### Finding the biaxial strain in the (001) plane that gives AlInAs2 (P-4m2) a wanted maximum zone-centre phonon frequency without LO shift

We want the maximum zone-centre phonon frequency without LO shift of AlInAs2 (P-4m2) to be 339.5 cm⁻¹, within 1.0 cm⁻¹, and vary the biaxial strain in the (001) plane to get there. The calculations use PBEsol in GPAW. The calculations are limited to -2.4, -1.2, 0, +1.2 and +2.4 %, and no other settings are possible.

A first calculation at 0 % gives 346.8 cm⁻¹. The result lies above the target. To find the direction, a second point is calculated at +2.4 %. It gives 332.0 cm⁻¹. A linear estimate through the two latest runs points to about +1.2 %. Taking the nearest setting, +1.2 %, we obtain 339.4 cm⁻¹. That is close enough to the target 339.5 cm⁻¹, and the search ends after three runs.